Goal: find the biaxial strain in the (001) plane that brings the effective hole mass of CaTiPb2O6 (P4mm) to 0.673 mₑ within 0.004 mₑ, using PBEsol calculations in GPAW 26.7.0. I can run the calculation at -0.75, 0, +0.75 and +1.5 % and at no other setting.

A first calculation at 0 % yields 0.694 mₑ. The value is above the target. With only one point I cannot tell which way to move, so I ran a second calculation at +1.5 %, which gives 0.760 mₑ.

From the last two runs, a linear estimate points to about −0.48 %, so I chose −0.75 % as the nearest available setting. It gives 0.674 mₑ. That meets the target within tolerance. I ended the search after three runs.